### Selection among crystals that contain cadmium by band gap

Problem: from 9 crystals that contain cadmium, find a crystal with a band gap of 2.381 eV (tolerance 0.200 eV). The band gap is computed with G0W0@PBE in ABINIT for one candidate at a time. The structures were not relaxed with the method used here but were obtained earlier with PBEsol.

The following table gives the known mean atomic mass of every candidate.

| candidate | structure | mean atomic mass (u) |
|---|---|---|
| ZnCdF4 | Cmmm | 42 |
| CdHgPBr | Pmm2 | 106 |
| CdTe | wurtzite | 120 |
| CdSe | wurtzite | 96 |
| CdF2 | fluorite | 50 |
| MgCd2Te2Se | P3m1 | 97 |
| CaCd2P2 | P-3m1 | 65 |
| MgCdTe2 | P-4m2 | 98 |
| CdZnS2 | P-4m2 | 60 |

For crystals that contain cadmium, earlier results suggest that a higher mean atomic mass usually comes with a smaller band gap, so the choice follows that trend.

We start with CdF2, which gives 5.588 eV. This is too high, so a crystal with a higher mean atomic mass is taken next: MgCdTe2, with 98 u. It gives 2.501 eV. This matches the target of 2.381 eV within the tolerance. The crystal sought has been found.